The question was at which thickness of a hydrogen-capped film with (110) faces the ionisation energy of SnC (zinc blende) reached 4.91 eV, within 0.01 eV. We answered it with HSE06@PBE calculations in GPAW. A prior relaxation with PBEsol supplied the crystal structures. We could run the calculations at 5.3, 7.1, 8.9 and 10.7 Å and at no other settings.

The search began at 7.1 Å, which gave 5.03 eV. That was too high. One run did not show which way to go, so we tried 10.7 Å. It gave 4.92 eV. This lay within the tolerance of the target, so we stopped.